We search for the pressure that brings the density of HfTiN2 (P4/mmm) to 9.93 g/cm³, within 0.01 g/cm³, using PBE calculations in Quantum ESPRESSO 7.5. Runs can be made at 0, 2, 4 and 6 GPa and at no other settings.

The first run, at 6 GPa, gives 10.00 g/cm³. The result so far is too high. The search continues on the side indicated by the fact that pressure raises the density, with 2 GPa giving 9.86 g/cm³. A straight line through the two latest results meets the target near 4.0 GPa, so 4 GPa is run next. It gives 9.93 g/cm³. This lies within the tolerance, and the search is complete.